Using SIESTA with LDA, I determine which of 11 crystals that contain silicon has a mean nearest-neighbour distance of 2.1900 Å, to within 0.0300 Å, by calculating one candidate after another.

The mean atomic mass is already known for each candidate:

| candidate | structure | mean atomic mass (u) |
|---|---|---|
| CoNi3Si3Ge | Pm | 48.99 |
| Si3GeSn2C4 | R3m | 44.23 |
| Si4GeC | Imm2 | 32.83 |
| Si3Ge2SnC2 | Cm | 46.53 |
| PdPt2RuSi4 | Pm | 88.75 |
| RhSi | P2_13 | 65.50 |
| IrSi | P2_13 | 110.15 |
| W5Si3 | I4/mcm | 125.43 |
| ZrTiNi2Si4 | Pm | 46.10 |
| SnSiO4 | I4_1md | 35.13 |
| ZnSiN2 | R3m | 30.37 |

Earlier results for crystals that contain silicon show that those with a higher mean atomic mass mostly have a larger mean nearest-neighbour distance. I use this to guide the choice of the next candidate.

For the first candidate, RhSi, the result is 2.4657 Å.

The value is above the target. I move to Si4GeC, whose mean atomic mass is lower (32.83 u), and obtain 2.1697 Å.

That matches the target of 2.1900 Å within the tolerance, and I stop after two runs.